Worked solution: matching the density of states near the Fermi level of SiSI2 (C2/m) by choice of strain along [010] under uniaxial stress

I want the strain along [010] under uniaxial stress at which SiSI2 (C2/m) has a density of states near the Fermi level of 0.368 states/eV per atom, to within 0.006 states/eV per atom. To find it, I run rVV10 calculations in VASP. Runs are only possible at -3, -1.5, 0, +1.5 and +3 %.

Starting at 0 %, I get 0.440 states/eV per atom. This is too high, and one run does not tell me which way to go, so I try -3 %. It gives 0.368 states/eV per atom. This satisfies the tolerance, so no further run is needed.